Which of 13 crystals of space group P4/mmm has an effective electron mass of 0.254 mₑ, within 0.020 mₑ? The effective electron mass is calculated for one candidate at a time with PBEsol in VASP.

The table lists the minimum direct gap of each candidate as obtained in earlier calculations.

\begin{tabular}{lr}
\hline
candidate & minimum direct gap (eV) \\
\hline
K2PdCl4 & 1.542 \\
Na2NbSbO6 & 1.828 \\
WTeO6 & 1.162 \\
Rb2ClF & 4.771 \\
CsNaF2 & 4.143 \\
CaZnGe2O6 & 1.822 \\
BaMgSn2O6 & 1.317 \\
ZrSn2Pb3O9 & 2.341 \\
La2ScInO6 & 2.270 \\
BaSrLi2H6 & 1.740 \\
CsNaNb2O6 & 1.482 \\
Ca2ZrHfO6 & 3.695 \\
ScAlN2 & 0.576 \\
\hline
\end{tabular}

In earlier results for crystals of space group P4/mmm, those with a larger minimum direct gap mostly showed a larger effective electron mass. Candidates are chosen with this in mind.

Rb2ClF is taken first and gives 0.460 mₑ. Too high, so the search turns to a smaller minimum direct gap, choosing Ca2ZrHfO6 (3.695 eV), which gives 0.502 mₑ. With Ca2ZrHfO6 the result moved away from the target, so minimum direct gap is an imperfect guide. To lower the result, La2ScInO6, with a smaller minimum direct gap of 2.270 eV, is calculated next: 0.704 mₑ. Against the rule of thumb, La2ScInO6 lies further from the target, a sign that minimum direct gap is not all that counts. To lower the result, ScAlN2, with a smaller minimum direct gap of 0.576 eV, is calculated next: 0.200 mₑ. A straight line through the last two results puts the target at a minimum direct gap of about 0.757 eV. Of those left, WTeO6 comes nearest (1.162 eV) and gives 0.251 mₑ. This crystal is therefore the one sought, and the search ends.